# Setting the strain along [100] under uniaxial stress to reach a chosen mean nearest-neighbour distance in Co4Cu (Cm)

At which strain along [100] under uniaxial stress does the mean nearest-neighbour distance of Co4Cu (Cm) come to 2.4388 Å? We accept results within 0.0020 Å. The calculations use SevenNet-0 in SevenNet. Only the following settings are possible for the runs: -3, -2, -1 and 0 %.

The first result, at -3 %, is 2.4240 Å.

It is known that stretching a crystal usually moves its atoms apart. The current value is too low, so the next setting was -1 %. This run gave 2.4512 Å.

Fitting a straight line to the last two runs, we expect the target at about -1.9 %. We run at -2 %, as close as we can get. The result is 2.4381 Å.

That is close enough to the target of 2.4388 Å. The search stops here.